Determining the biaxial strain in the (111) plane needed for a given minimum optical phonon frequency of ZnO (zinc blende)

Our question concerns ZnO (zinc blende): for which biaxial strain in the (111) plane is its minimum optical phonon frequency equal to 372.26 cm⁻¹, within a tolerance of 2.00 cm⁻¹? We answer it by calculation, using UPET with PET-MAD-S 1.6. It should be kept in mind that runs are possible at -2, -1, +1 and +2 % and at no other settings.

To begin with, we try +1 %, and the result is 380.42 cm⁻¹. Because the value is too high and one run gives no sense of direction, we make a second run, at -1 %. This gives 397.50 cm⁻¹. If we draw a straight line through the last two runs, it meets the target at roughly +2.0 %. We therefore take the nearest available setting, +2 %, and obtain 372.19 cm⁻¹. The result meets the target of 372.26 cm⁻¹ within the tolerance, and no further runs are needed.